## Progress on finding a wanted formation energy among crystals that contain molybdenum

Which of 16 crystals that contain molybdenum has a formation energy of -1.26 eV/atom, within 0.04 eV/atom? We calculate the formation energy one candidate at a time with PET-OMAD-S in UPET 0.3.1. Earlier calculations provide the mean nearest-neighbour distance of each candidate, listed below.

| candidate | structure | mean nearest-neighbour distance (Å) |
|---|---|---|
| Ti3MoN2 | Imm2 | 2.015 |
| WMo4 | R-3m | 2.670 |
| Hf2Mo | I4/mmm | 2.810 |
| W2MoSi5Ge | Cm | 2.594 |
| WMoSi2Ge2 | Amm2 | 2.623 |
| HfWMoC3 | P3m1 | 2.194 |
| TaWMo3N5 | P3m1 | 2.163 |
| GaMo6As | Pm-3 | 2.525 |
| Ti3Mo3C5 | Cm | 2.058 |
| W5MoN6 | Pmm2 | 2.168 |
| Ti2Ru3Mo | P4/mmm | 2.616 |
| TaW6Mo | P2/m | 2.723 |
| W5Mo4 | P-3m1 | 2.719 |
| ZrW2MoN4 | P2/m | 2.177 |
| W2Mo | Fmmm | 2.723 |
| AgMo3 | P2/m | 2.628 |

The search relies on earlier results for crystals that contain molybdenum, in which a larger mean nearest-neighbour distance mostly comes with a higher formation energy.

For W2Mo, the first candidate, we get 0.00 eV/atom. We are above the target and move to a smaller mean nearest-neighbour distance: Ti3MoN2, at 2.015 Å, yields -1.25 eV/atom. The result identifies this crystal as the one sought, which completes the search.